Calculations with HSE06 (VASP 6.6.1) were run on one candidate after the other to find which of 11 films with (110) faces has an ionisation energy of 5.87 eV, with a tolerance of 0.10 eV. Structural relaxation had been carried out separately with PBE, prior to the calculations reported here.

From earlier calculations, the band gap is already known for every candidate. These values are collected below.

```
candidate           crystal structure                    film  band gap (eV)
BaS(110)                    rock salt                   9.1 Å            3.1
Sr3Ca6BiSb2P3(110)                  –  9 Å, Sb at the surface            0.8
RbKAu2(110)                   Heusler                   8.7 Å            1.0
GaP(110)                  zinc blende                   7.8 Å            2.0
MgTe(110)                 zinc blende                   6.9 Å            3.1
BeS(110)                  zinc blende                   5.2 Å            3.3
ZnSnSb2(110)                    I-42d                   4.5 Å            1.1
Zn3Se2S(110)                        –  12 Å, S at the surface            2.7
Sn4PbTe5(110)                  I4/mmm                  12.9 Å            1.0
BP(110)                   zinc blende                   8.0 Å            1.4
SiC(110)                  zinc blende        12.4 Å, H-capped            2.7
```

The choice of candidates was guided by earlier results for films with (110) faces, in which those with a larger band gap mostly show a higher ionisation energy.

The first candidate is Zn3Se2S(110), with a calculated ionisation energy of 6.38 eV.

Too high. A crystal with a smaller band gap is chosen, GaP(110) (2.0 eV), and gives 5.83 eV.

This matches 5.87 eV within the tolerance, and the search ends with this crystal.